**Adjusting biaxial strain in its plane to reach a target mean nearest-neighbour distance in Zr2TeSe2S (single layer)**

For Zr2TeSe2S (single layer), the biaxial strain in its plane is sought at which the mean nearest-neighbour distance equals 2.690 Å to within 0.001 Å. The mean nearest-neighbour distance is calculated with SevenNet-l3i5 using SevenNet. The accessible settings are limited to -1, 0, +1 and +2 %, and the answer is therefore confined to these values.

A first calculation was made at -1 %. It gave 2.677 Å. The present result is too low, and because stretching a crystal usually moves its atoms apart, the appropriate side of the range is clear. The next run, at 0 %, returned 2.683 Å. A linear estimate from the last two results places the target near +1.2 %. The run at +1 %, the closest setting available, gave 2.690 Å. This result falls within the accepted tolerance around the target of 2.690 Å. No further setting was tested.